Aim: find the biaxial strain in the (001) plane at which TiRu (CsCl type) has a mean nearest-neighbour distance of 2.636 Å, within 0.001 Å, using PET-OMAD-S in UPET. Calculations can be done at -2.4, -1.6, -0.8 and 0 % and at no other settings.

The search starts at -0.8 %, which gives 2.626 Å. The value so far is too low. Since stretching a crystal usually moves its atoms apart, the next run uses 0 %, which gives 2.636 Å. That is close enough to the target of 2.636 Å, and the search stops after two runs.